To find which of 14 crystals of space group Cmcm has a band gap on the k-point mesh of 0.47 eV within 0.10 eV, we run PBE+U calculations in VASP 6.6.1, one candidate at a time. Gaps under 0.1 eV are given as zero.

From earlier calculations, we have the following values of formation energy for the candidates.

```
candidate,formation energy (eV/atom)
Na4VHgO5,-1.76
BaLa2Mn2O7,-3.03
Na2NiRe2O7,-1.73
Mg2VBiO6,-2.54
Gd3MoC7,0.34
CsNaMnO3,-1.81
SrNi2Ge2O7,-2.04
V2InAgO6,-1.92
In2Ni2O5,-1.50
Eu2Zn5Al,-0.23
GaNi2PO6,-1.91
CaCrSi2O7,-2.90
ZrMnTlF7,-3.40
Gd3ZnNi3,-0.39
```

Among crystals of space group Cmcm, earlier results indicate that the formation energy and the band gap on the k-point mesh tend to move in opposite directions. This is used to guide the choice.

1. Our first calculation, for Gd3ZnNi3, yields 0.00 eV.
2. The value falls short, so we move to In2Ni2O5, with a lower formation energy of −1.50 eV/atom, and obtain 0.46 eV.

This crystal fits the target of 0.47 eV, which ends the search.